Search for a prescribed density among crystals of space group P-3m1

The target is a density of 4.4 g/cm³ within 0.2 g/cm³. Candidates are 9 crystals of space group P-3m1, calculated successively with PBE in VASP. The mean atomic mass, already known, is listed for each candidate:

| candidate | mean atomic mass (u) |
|---|---|
| Zr3S2 | 67.56 |
| Ni2S3 | 42.71 |
| Ho4S | 138.36 |
| Be3Se2O | 33.50 |
| Cu4Mo | 70.03 |
| Mo3H2 | 57.97 |
| TaAu2Mo2 | 153.36 |
| Sn2H3Br | 53.39 |
| WBr2F2 | 76.33 |

Earlier results for crystals of space group P-3m1 show that a higher mean atomic mass mostly goes with a higher density, which guides the choice. The first candidate, Be3Se2O, gives 3.2 g/cm³. The value is too low. Sn2H3Br, with a higher mean atomic mass (53.39 u), gives 5.2 g/cm³. The linear estimate is a mean atomic mass of about 45.43 u. Ni2S3, whose mean atomic mass is 42.71 u, comes nearest and gives 4.5 g/cm³. This is the crystal sought, found after three runs.